**On the strain along [0001] under uniaxial stress required for a prescribed minimum direct gap of MgTe (wurtzite)**

We determine the strain along [0001] under uniaxial stress at which the minimum direct gap of MgTe (wurtzite) reaches 3.06 eV to within 0.01 eV, using HSE06@PBE calculations performed with GPAW. The crystal structures entering these calculations had been optimized with PBE. Runs could be performed exclusively at 0, +0.8, +1.6 and +2.4 %, and no intermediate settings were considered.

We begin at 0 %, which gives 3.13 eV. A result that is too high at the outermost setting leaves only one direction open. The subsequent run therefore used +0.8 %, for which the value was 3.10 eV.

From a linear estimate through the last two points, the target is expected near +1.87 %. We therefore run at +1.6 %, the closest available setting, and obtain 3.05 eV. The value thus meets the target of 3.06 eV within the stated tolerance, and the search ends here after three runs.